The aim is to find the strain along [0001] under uniaxial stress at which Co3NiCu (R3m) has a density of 8.771 g/cm³, to within 0.008 g/cm³. Each trial setting is calculated with EAM using LAMMPS 22 Jul 2025. Runs are available at -1.6, -0.8, 0, +0.8 and +1.6 % and at no other settings.

At 0 %, the starting point, the calculation yields 8.853 g/cm³. The value obtained so far is too high. Since stretching a crystal usually lowers its density, the next run uses +1.6 %, which gives 8.770 g/cm³. This is within the tolerance, so the search is complete.